The question is which biaxial strain in the (100) plane gives TiTaMo2 (Imm2) a mean nearest-neighbour distance of 2.711 Å, allowing 0.002 Å. It is settled by PBEsol calculations in VASP. Runs exist for 0, +1, +2 and +3 % only.

Starting at 0 % yields 2.691 Å.

The value so far is too low. Since stretching a crystal usually moves its atoms apart, the next setting is +2 %, on the side this points to. It gives 2.710 Å. Here the result is close enough to 2.711 Å to fall within the tolerance, which ends the search.